This study identifies, by calculation, the biaxial strain in the (0001) plane required for the volume per atom of Al3In5P4N4 (P3m1) to equal 19.087 Å³ within 0.040 Å³. All runs use PBE as implemented in Quantum ESPRESSO. Runs are available exclusively at 0, +1, +2 and +3 %, and no intermediate settings were examined.

At 0 %, the first run returns 18.816 Å³.

The result to date is too low. It is established that stretching a crystal usually gives it more volume, so the search continues with +2 %, for which a value of 19.318 Å³ is obtained.

From a linear estimate through the last two points, the target should lie at roughly +1.1 %. At +1 %, the closest available setting, we obtain 19.071 Å³.

The target is reproduced within the tolerance, and the search terminates at this point.

The table below collects every run reported here, in the sequence in which it was performed.

| strain (%) | volume per atom (Å³) |
|---|---|
| 0 | 18.816 |
| 2 | 19.318 |
| 1 | 19.071 |